## Dependence of the density of Zr4HfO10 (I4/mmm) on biaxial strain in the (001) plane, with a search for a set value

This section determines the biaxial strain in the (001) plane at which the density of Zr4HfO10 (I4/mmm) reaches 7.235 g/cm³, within 0.010 g/cm³. The answer is obtained from SevenNet-l3i5+D3(BJ) calculations in SevenNet. The available runs are restricted to the settings -2.25, -1.5, -0.75 and 0 %.

The search starts at −1.5 %, where the result is 7.160 g/cm³.

It is known that stretching a crystal usually lowers its density. With the present value too low, the appropriate next setting is −2.25 %, and it gives 7.235 g/cm³. The result agrees with the target of 7.235 g/cm³ within the tolerance, so no further run is needed.